Thickness of a film with (101) faces and the electron affinity of SrAlGaSe4 (P4/nbm)

The task is to find the thickness of a film with (101) faces at which SrAlGaSe4 (P4/nbm) has an electron affinity of 3.06 eV, within 0.03 eV. The runs use r2SCAN in the unnamed code. Only the following settings are available: 4.8, 7.2, 9.6 and 12 Å.

At 7.2 Å, the first run gives 3.48 eV. A second run is needed to find the direction, since the value is too high. At 9.6 Å it gives 3.55 eV.

Wrong direction. So 4.8 Å, on the other side, is next. Result: 3.07 eV. The tolerance is met. The search stops here.